**Screening crystals of space group P1 for a given longitudinal speed of sound**

The question is which of 9 crystals of space group P1 reaches a longitudinal speed of sound of 4.0 km/s, with a tolerance of 0.1 km/s. SevenNet-0+D3(BJ) calculations in SevenNet test one candidate at a time.

Earlier calculations supply the mean nearest-neighbour distance for all candidates, which are listed here.

```json
[
  {"candidate": "Mg4Si3GeN8", "mean nearest-neighbour distance (Å)": 1.833},
  {"candidate": "Mg3ZnCd2Se6", "mean nearest-neighbour distance (Å)": 2.538},
  {"candidate": "Li4Si3GeO10", "mean nearest-neighbour distance (Å)": 1.702},
  {"candidate": "In4Te3S3", "mean nearest-neighbour distance (Å)": 2.551},
  {"candidate": "ZnBe2Cd3O6", "mean nearest-neighbour distance (Å)": 1.825},
  {"candidate": "SiGe3N4O2", "mean nearest-neighbour distance (Å)": 1.739},
  {"candidate": "ZnBe2Cd3S6", "mean nearest-neighbour distance (Å)": 2.230},
  {"candidate": "ScInSiGeO7", "mean nearest-neighbour distance (Å)": 1.761},
  {"candidate": "ZnBe2Cd3Se6", "mean nearest-neighbour distance (Å)": 2.358}
]
```

Earlier results for crystals of space group P1 show that those with a larger mean nearest-neighbour distance mostly have a lower longitudinal speed of sound, and this guides the choice.

First up is SiGe3N4O2, with a result of 6.1 km/s. Since the value is too high, ZnBe2Cd3S6 follows, with its larger mean nearest-neighbour distance of 2.230 Å. The result is 4.9 km/s. That is too high, so a crystal with a larger mean nearest-neighbour distance comes next: ZnBe2Cd3Se6, with 2.358 Å. It gives 4.0 km/s. This crystal meets the target within the tolerance, which ends the search.